We look for the strain along [110] under uniaxial stress that brings the volume per atom of GaInCu2S4 (I-4) to 20.26 Å³, to within 0.01 Å³, with HSE06 calculations run in the unnamed code. No setting other than -1.5, -0.75, 0, +0.75 and +1.5 % can be run.

We start at 0 % and obtain 20.22 Å³.
So far the result is too low, and stretching a crystal usually gives it more volume. The search therefore moves to +0.75 % and obtains 20.29 Å³.
Neither 0 % nor +0.75 %, two neighbouring settings, gives a result within the tolerance, although 20.26 Å³ lies between their results. +0.75 % comes closest with 20.29 Å³. The interpolated setting is about +0.43 %.